# Selecting from crystals of space group Cmmm by mean nearest-neighbour distance

Runs with PET-OMat-S in UPET are used to find a crystal with a mean nearest-neighbour distance of 2.132 Å, within 0.040 Å. There are 10 crystals of space group Cmmm to choose from, and they are calculated one at a time. The table below lists the known mean atomic mass of each candidate.

```
candidate	mean atomic mass (u)
CdCo6Hg2Si3	79.29
NbV3O8	31.14
Al14NiPt	39.47
TiTa2NbC4	68.84
ScHf	111.72
Zn2NiH4	27.64
Al3Pt	69.01
NbMo3	95.19
CdFe4PbB4	58.62
ZrSi3O8	25.29
```

For crystals of space group Cmmm, earlier results link mean atomic mass and mean nearest-neighbour distance. A higher value of one mostly comes with a higher value of the other. The choice of candidates follows this.

The first candidate is CdCo6Hg2Si3. Its mean nearest-neighbour distance comes out as 2.462 Å.

The value is above the target. The next candidate should have a lower mean atomic mass. CdFe4PbB4 has 58.62 u, and it gives 2.125 Å.

This is within the tolerance. This crystal is the one sought.